### A screen of crystals that contain phosphorus for a chosen formation energy

Target: a formation energy of -0.84 eV/atom, within 0.03 eV/atom, from a pool of 11 crystals that contain phosphorus. Each run covers one candidate, using SevenNet-l3i5 in SevenNet. The candidates and their known mean atomic masses are as follows.

```
candidate            mean atomic mass (u)
ScAlP2 (P4/mmm)                     33.47
Al5In2P7 (I-4m2)                    41.53
SbPO5 (C2/c)                        33.25
CdAu3P6 (C2)                        88.92
CaCuP (P6_3/mmc)                    44.87
Al4As3P (Pmm2)                      45.46
Zr2Co2SbP (R3m)                     75.51
BaP2 (P6/mmm)                       66.43
AlGaIn4Bi4P2 (C222)                121.15
Ga5As3P2 (R3m)                      63.53
GaIn2SbP2 (P3m1)                    80.51
```

Guiding the search is a trend seen earlier in crystals that contain phosphorus, whose members with a higher mean atomic mass mostly show a higher formation energy. We start with BaP2, which gives -0.69 eV/atom. Above target, so we choose a lower mean atomic mass. Ga5As3P2 (63.53 u) gives -0.37 eV/atom. This run on Ga5As3P2 went the wrong way, showing that mean atomic mass is not the only factor. We continue the search. With the result too high, we turn to ScAlP2, which has a lower mean atomic mass (33.47 u). Result: -0.84 eV/atom. Here the search ends, since this is the crystal that was looked for.